## Solution: a crystal among crystals that contain silver with a set maximum zone-centre phonon frequency without LO shift

We search 15 crystals that contain silver for a maximum zone-centre phonon frequency without LO shift of 787.3 cm⁻¹, allowing 10.0 cm⁻¹. The candidates are calculated one after another with PBEsol, using the unnamed plane-wave code.

The table below lists the mean nearest-neighbour distance of every candidate, taken from earlier calculations.

```json
[
  {"candidate": "NiCu2Ag", "structure": "P4mm", "mean nearest-neighbour distance (Å)": 2.50},
  {"candidate": "Co2AgMo", "structure": "P4/mmm", "mean nearest-neighbour distance (Å)": 2.57},
  {"candidate": "Tl2CuAgTe4", "structure": "I-4", "mean nearest-neighbour distance (Å)": 2.66},
  {"candidate": "Ag3Rh", "structure": "P-6m2", "mean nearest-neighbour distance (Å)": 2.78},
  {"candidate": "Al3AgPtRh", "structure": "P4mm", "mean nearest-neighbour distance (Å)": 2.62},
  {"candidate": "Na2TlAgO2", "structure": "I4mm", "mean nearest-neighbour distance (Å)": 2.15},
  {"candidate": "Ag2HgGeSe4", "structure": "I-42m", "mean nearest-neighbour distance (Å)": 2.48},
  {"candidate": "ZrAg5", "structure": "P4/mmm", "mean nearest-neighbour distance (Å)": 2.86},
  {"candidate": "TiAgIr2", "structure": "P4/mmm", "mean nearest-neighbour distance (Å)": 2.72},
  {"candidate": "AlAgO2", "structure": "P6_3/mmc", "mean nearest-neighbour distance (Å)": 1.96},
  {"candidate": "NaAg2", "structure": "P6/mmm", "mean nearest-neighbour distance (Å)": 2.80},
  {"candidate": "TaAlCuAg", "structure": "P4mm", "mean nearest-neighbour distance (Å)": 2.63},
  {"candidate": "SrAl2Ag", "structure": "P4/mmm", "mean nearest-neighbour distance (Å)": 2.91},
  {"candidate": "Sc3AgAs2Se2", "structure": "P-4m2", "mean nearest-neighbour distance (Å)": 2.59},
  {"candidate": "AlCuAg", "structure": "C2/m", "mean nearest-neighbour distance (Å)": 2.63}
]
```

Among crystals that contain silver, a larger mean nearest-neighbour distance mostly goes with a lower maximum zone-centre phonon frequency without LO shift, according to earlier results. We use this to choose the next candidate.

The first candidate is Ag2HgGeSe4, with a maximum zone-centre phonon frequency without LO shift of 258.9 cm⁻¹. To bring the value up, we pick a crystal whose mean nearest-neighbour distance is smaller: AlAgO2, at 1.96 Å. The result is 781.8 cm⁻¹. Since this result lies within the tolerance, this crystal is the one sought.